Finding the pressure that gives Ba2ZnMoO6 (Fm-3m) the density I want

To find the pressure at which Ba2ZnMoO6 (Fm-3m) has a density of 6.579 g/cm³ (within 0.030 g/cm³), I ran a series of PBE calculations with VASP. The calculations can only be done at 0, 4, 8, 12 and 16 GPa, not at values in between.

At 0 GPa, the first result is 6.386 g/cm³. Because pressure raises the density, a result that is too low points toward 4 GPa. Running that setting gives 6.581 g/cm³. This is close enough to the target of 6.579 g/cm³, and the search ends after two runs. If the value is to be 6.579 g/cm³ exactly, interpolation between the runs gives about 3.96 GPa.